## Progress on adjusting share of Ta replaced by Bi to bring the maximum gap near the Fermi level of Ta2O5 (Cmmm) to a target value

The question for Ta2O5 (Cmmm) is at which share of Ta replaced by Bi its maximum gap near the Fermi level reaches 4.45 eV, within 0.03 eV. We answer it with HISS+SOC calculations in the unnamed plane-wave code. The available settings are 0, 8.33, 12.5 and 25 %, and any answer must come from this list.

At 12.5 %, the starting point, the result is 3.88 eV. The result falls short of the target, but one run alone cannot show which way to move. We therefore ran 25 %, which gives 3.74 eV.

The last step went the wrong way, so the next run is at 0 %, on the other side. It gives 4.45 eV. This result is inside the tolerance, so the search is complete.

Here is the full list of runs described in this section, in the order in which they were carried out.

```
share replaced (%),max. gap near the Fermi level (eV)
12.5,3.88
25,3.74
0,4.45
```